At what biaxial strain in the (010) plane does the volume per atom of Ti4Pb2O9F2 (C2/m) reach 12.731 Å³, within 0.030 Å³? We answer this with PET-OMat-S calculations in UPET 0.3.1. Runs are limited to -2, -1, 0, +1 and +2 %, and no intermediate settings are available.

Starting at 0 %, we obtain 12.889 Å³. Physically, stretching a crystal usually gives it more volume. As the value so far is too high, the next run was made with -2 %, which yields 12.553 Å³. A linear estimate from the last two results places the target near -0.9 %. We therefore run at -1 %, the closest available setting, and obtain 12.718 Å³. The result is within the tolerance of the target value, so no further runs are needed.